### Finding the pressure at which AsCl5 (C2/m) reaches a set minimum direct gap

Target: a minimum direct gap of 1.210 eV, within 0.010 eV, for AsCl5 (C2/m). Setting varied: pressure. Method: PBEsol+D3(BJ)+SOC in GPAW 26.7.0. The geometries used here were relaxed with HSE06+D3 in an earlier step. Calculations are available only at 0, 0.5, 1, 1.5 and 2 GPa.

Run one, at 0 GPa: 1.049 eV. The opening run, at an extreme setting, gave too low a value. That leaves settings on a single side. Next is 1 GPa, with a result of 1.208 eV. That result meets the target of 1.210 eV within the tolerance. The search stops after two runs.